The question addressed here is what biaxial strain in the (0001) plane gives GaCuO2 (P6_3/mmc) a minimum direct gap of 3.469 eV, within 0.008 eV. It is answered by a sequence of HSE06+D3(BJ) calculations in VASP. The crystal structures had been relaxed with PBE before these calculations were performed. Calculations are available only at the following settings: -0.8, 0, +0.8 and +1.6 %.

The first run, at 0 %, gives 3.525 eV.

Being too high, this value calls for a second run, since the direction cannot be inferred from one point. At +0.8 % the result is 3.474 eV.

The result is within the tolerance, so no further run is needed. In total, two runs were made.